Target for this search: an elastic constant C12 of 45.13 GPa, within 5.00 GPa, among 14 crystals of three elements. The candidates are calculated one by one with PBE in VASP 6.6.1. Earlier calculations provide the volume per atom for every candidate, as given in the following table.

```
candidate	volume per atom (Å³)
CsRbCl2 (P4/mmm)	34.596
Tl2WCl6 (Fm-3m)	28.205
AlInO3 (R3c)	10.545
Li5InP (P4/mmm)	17.743
MgCoO2 (P3m1)	12.035
CsNaF2 (P4/mmm)	22.924
RbCdF3 (cubic perovskite)	18.258
KInBr2 (P-3m1)	37.999
ScInN2 (R-3m)	12.283
Mg4PBr5 (P-62m)	29.109
CuAgCl2 (P4/mmm)	19.765
Cs3BrCl2 (P-6m2)	46.108
AlMoN2 (P3m1)	11.333
Ba3Se2S (P-6m2)	36.081
```

Previous results for crystals of three elements point to an opposing tendency, namely that a larger volume per atom mostly accompanies a lower elastic constant C12. This informs the choice. Starting with KInBr2, the result was 11.45 GPa. As the value is too low, the search moved to a smaller volume per atom, choosing Mg4PBr5 (29.109 Å³). The calculation gave 29.40 GPa. Drawing a straight line through the previous two results pointed to a volume per atom of about 21.318 Å³. Among those left, CuAgCl2 (19.765 Å³) was closest. Its result was 42.21 GPa. This identifies the crystal in question, and no further candidates were examined.